Among 17 crystals that contain cadmium, we look for one with a Debye temperature of 461.67 K within 20.00 K, calculating the Debye temperature with PBEsol in VASP for one candidate at a time.

The table below collects the mean nearest-neighbour distance of every candidate from earlier calculations.

```
candidate    structure  mean nearest-neighbour distance (Å)
Zn2CdSe2S        I-4m2                                 2.43
Cd4Te3Se         P-4m2                                 2.75
CdPbTe2           R-3m                                 3.07
ZnCd2Hg2S5        Imm2                                 2.47
HgCdSe2            R3m                                 2.65
Zn2CdSeS2        I-4m2                                 2.39
Mg3Zn2CdTe6       P31m                                 2.70
Cd2SiGeO6           R3                                 1.90
CdHg2SeS2       Cmc2_1                                 2.55
Zn3CdO4          P-43m                                 2.01
K4CdBi2           R-3m                                 3.23
Mg2Zn3CdS6        P31m                                 2.36
CdHg2Se3        Cmc2_1                                 2.65
Li2ZnCdAs2       P-4m2                                 2.61
Mg2ZnCdO4         R-3m                                 2.15
ZnAl4CdO8        F-43m                                 1.94
Mg2ZnCdSe4        R-3m                                 2.71
```

Among crystals that contain cadmium, a larger mean nearest-neighbour distance mostly goes with a lower Debye temperature, according to earlier results. The search uses this to pick the next candidate.

1. We calculate Li2ZnCdAs2 first and obtain 337.07 K.
2. The result is too low. A smaller mean nearest-neighbour distance points to Zn2CdSeS2, with 2.39 Å, and the calculation gives 271.80 K.
3. With Zn2CdSeS2, the search moves away from the target instead of toward it, so the mean nearest-neighbour distance is not the only factor. We continue with Cd2SiGeO6, whose mean nearest-neighbour distance is smaller at 1.90 Å, because the last result is too low. This yields 464.43 K.

This crystal is the one the search looks for, so it ends here.